This section searches for the biaxial strain in the (001) plane that gives TaC (rock salt) an in-plane stress of -15.8 GPa, within 1.0 GPa, using PBEsol in SIESTA. Only the settings -1.6, -0.8, +0.8 and +1.6 % can be used for runs.

A first run at -0.8 % yields -7.5 GPa. So far the result is too high, and more stretching needs more tensile stress. The search therefore moves to -1.6 %, on the side that corrects this, and obtains -15.9 GPa. Since this is close enough to -15.8 GPa, within the tolerance, no further runs are needed. The search took two runs in total. An interpolation between the runs puts the exact value of -15.8 GPa at about -1.590 %.